The target is a volume per atom of 16.92 Å³ for SrO (rock salt), within 0.04 Å³, and the variable to adjust is the biaxial strain in the (001) plane. Each run was a calculation with PBEsol in VASP 6.6.1. In practice, runs were possible at the following settings and no others: -1.6, -0.8, 0, +0.8 and +1.6 %.

The first run, at -1.6 %, gives 16.52 Å³. It is known that stretching a crystal usually gives it more volume. As the result up to this point was too low, this pointed towards 0 %, which gave 16.92 Å³. Since this is within the tolerance, the search stopped at this point, having taken two runs.